I look among 12 crystals that contain indium for one with a Young's modulus of 74.08 GPa, to within 2.00 GPa. Each candidate is calculated in turn with PET-OMat-S+D3(BJ) in UPET. For each candidate the mean nearest-neighbour distance is already known from earlier calculations, as follows.

| candidate | structure | mean nearest-neighbour distance (Å) |
|---|---|---|
| GaInSe2 | P-3m1 | 2.58 |
| InSb | zinc blende | 2.84 |
| In2GeTe | I-42d | 2.71 |
| In7Sb3As3P | P1 | 2.66 |
| Ga3InTe4 | P3m1 | 2.63 |
| In2IBr | Amm2 | 3.12 |
| Ga3InN4 | P-4m2 | 1.99 |
| Al3In2SbAs4 | R3m | 2.53 |
| In4Sb3P | P-43m | 2.69 |
| Al2InAs2N | I-4m2 | 2.25 |
| Al2In5As6P | Imm2 | 2.56 |
| In4SbAs2P | Aem2 | 2.63 |

I go by a trend from earlier results for crystals that contain indium: the ones with a larger mean nearest-neighbour distance mostly have a lower Young's modulus. I begin with Al2InAs2N and get 91.21 GPa. Since the value is too high, I pick Al3In2SbAs4, whose mean nearest-neighbour distance is larger at 2.53 Å. Result: 76.65 GPa. A straight line through the last two results puts the target at a mean nearest-neighbour distance of about 2.58 Å. Of the candidates left, GaInSe2 is nearest (2.58 Å), and it gives 39.57 GPa. Too low, so next a crystal with a smaller mean nearest-neighbour distance: Al2In5As6P, at 2.56 Å. It gives 75.40 GPa. This crystal meets the target of 74.08 GPa, and the search is over.